The 12 crystals of space group P3m1 are searched for an effective electron mass of 0.23 mₑ, within 0.04 mₑ, by calculating one candidate at a time with PBEsol in GPAW. Earlier calculations provide the band gap of every candidate, listed below.

| candidate | band gap (eV) |
|---|---|
| AlIn2As2P | 0.5 |
| Mg2Zn4Te3Se3 | 0.7 |
| NaLiS2 | 1.1 |
| BaInAs | 0.4 |
| Mg3HgSeS3 | 1.3 |
| ZnCdHg2S4 | 0.3 |
| YScO3 | 3.6 |
| LaAlGaSb3 | 0.3 |
| Zn2CdSeS2 | 0.6 |
| Sr2PH | 1.5 |
| MgCdTe2 | 1.3 |
| CaZnHgTe3 | 0.5 |

Earlier results for crystals of space group P3m1 show that a larger band gap mostly goes with a larger effective electron mass. This guides the choice among the candidates.

For NaLiS2, the first candidate, the effective electron mass is 0.49 mₑ. This is too high, so a crystal with a smaller band gap comes next: AlIn2As2P, with 0.5 eV. It gives 0.04 mₑ. A straight line through the last two points calls for a band gap of about 0.8 eV. Mg2Zn4Te3Se3, whose band gap is 0.7 eV, comes nearest and gives 0.13 mₑ. Band gap of the wanted crystal, as inferred from the results and the search rule: between 0.7 eV and 1.1 eV. No untried candidate lies in this range, so the search stops here. The closest value, 0.13 mₑ, belongs to Mg2Zn4Te3Se3.